Using PBE in VASP 6.6.1, we vary the biaxial strain in the (001) plane for Nb3AsP2 (Cm) until its volume per atom comes to 16.983 Å³, within 0.020 Å³. Only the settings 0, +0.75, +1.5 and +2.25 % are available for runs.

Our first run is at 0 %. It yields 16.538 Å³.

So far the result is too low, and stretching a crystal usually gives it more volume. That points to +0.75 % as the next setting. It gives 16.685 Å³.

A straight line through the last two runs reaches the target at about +2.27 %. The nearest available setting is +2.25 %, which gives 16.989 Å³.

That is close enough to the target of 16.983 Å³, and the search stops.

The runs described above are listed here in the sequence in which they were done.

| strain (%) | volume per atom (Å³) |
|---|---|
| 0 | 16.538 |
| 0.75 | 16.685 |
| 2.25 | 16.989 |